# Search for a heat capacity at 300 K target among crystals that contain lithium

This section searches 11 crystals that contain lithium for a heat capacity at 300 K of 21.99 J/(K·mol of atoms) within 0.20 J/(K·mol of atoms), calculating one candidate after another with PET-OMAD-S in UPET 0.3.1.

The mean atomic mass of each candidate, known beforehand, is given in the table.

```
candidate              mean atomic mass (u)
Li4Al4SiGe3 (P-43m)                      32
LiGa2AgTe4 (I-4)                         96
LiMgN (half-Heusler)                     15
Li2PtSb (F-43m)                          83
Li2MgAg3 (P-3m1)                         60
LiAl2Ir (Heusler)                        63
Na7LiS4 (P-43m)                          25
LiAlO2 (R-3m)                            16
LiGaGe (half-Heusler)                    50
LiAu3 (Cu3Au type)                      149
LiIn2Ru (Heusler)                        84
```

In earlier results for crystals that contain lithium, the heat capacity at 300 K mostly rises with the mean atomic mass: a higher mean atomic mass goes with a higher heat capacity at 300 K. The candidates are chosen accordingly.

Run 1: LiAlO2, 17.65 J/(K·mol of atoms). Since the value lies below the target, LiGa2AgTe4 is chosen for its higher mean atomic mass of 96 u. It yields 23.88 J/(K·mol of atoms). A linear estimate gives about 72 u for the mean atomic mass required. Among the candidates not yet calculated, LiAl2Ir is closest at 63 u. Its result is 21.85 J/(K·mol of atoms). This crystal is the one sought, and the search ends after three runs.